Worked example: which biaxial strain in the (001) plane yields the wanted Fermi velocity for Fe2NiPt (P2/m)

Exercise: find the biaxial strain in the (001) plane for which the Fermi velocity of Fe2NiPt (P2/m) equals 3.28 ×10⁵ m/s to within 0.02 ×10⁵ m/s. We use PBE, as implemented in GPAW. Runs are possible only at the settings -1.5, -0.75, 0, +0.75 and +1.5 %.

Step 1: run at 0 %. The value is 3.12 ×10⁵ m/s.

That is too low. A single point does not show the trend. A run at +1.5 % gives 2.97 ×10⁵ m/s.

A straight line through the last two runs reaches the target at about -1.60 %. The nearest available setting is -1.5 %. It gives 3.28 ×10⁵ m/s.

The tolerance is met. The search took three runs.